For ZrCl2 (single layer) I look for the share of Cl replaced by F that brings the electron affinity to 2.94 eV within 0.01 eV. The runs are PBEsol+SOC calculations done in GPAW. Before these calculations I relaxed the crystal structures with a different method, PBEsol. The available settings are limited to 0, 33.3, 66.7, 83.3 and 100 %. No other settings can be run.

A first calculation at 0 % yields 2.97 eV. I began at an extreme setting, and the value came out too high. That leaves the settings on a single side, and of these I take 66.7 % next. The result is 2.89 eV.

A straight line through the last two runs reaches the target at about 25 %. The nearest setting available is 33.3 %, which gives 2.93 eV. This is within the tolerance, so I stop here.